Exercise: the strain along [001] under uniaxial stress that gives MgZn2O3 (I4/mmm) a chosen minimum direct gap

Find the strain along [001] under uniaxial stress at which MgZn2O3 (I4/mmm) has a minimum direct gap of 3.08 eV, within 0.01 eV. The runs use LDA in VASP 6.6.1. The search is restricted to -2.25, -1.5, -0.75 and 0 %, since no other settings can be run.

A first run at 0 % yields 3.00 eV.

Since the first run sat at the end of the range and came out too low, the search can move in one direction only. Step: -0.75 %, giving 3.03 eV.

A straight line through the last two runs reaches the target at about -2.00 %. The nearest available setting is -2.25 %, which gives 3.08 eV.

Close enough to 3.08 eV, within the tolerance. Done.